# LiNbO3 (R-3c): choosing the pressure to obtain a given mean nearest-neighbour distance

We seek the pressure at which LiNbO3 (R-3c) attains a mean nearest-neighbour distance of 1.94 Å, within 0.01 Å, using PET-OMat-S calculations in UPET. Calculations are, however, available only at 0, 2.5, 5 and 10 GPa, so the answer must be drawn from these settings alone.

The calculation at 0 GPa returns 1.98 Å.

2.5 GPa is the setting taken next. The reasoning is straightforward: the value is at present too high, and pressure usually brings the atoms closer together. At 2.5 GPa the calculation gives 1.96 Å.

On a linear estimate, the target should be met at approximately 5.0 GPa. The closest setting on offer is 5 GPa, and there the result is 1.94 Å.

With the target met to within the tolerance, nothing further is required.

The table that follows sets out all of these runs in the sequence in which they were performed.

| pressure (GPa) | mean nearest-neighbour distance (Å) |
|---|---|
| 0 | 1.98 |
| 2.5 | 1.96 |
| 5 | 1.94 |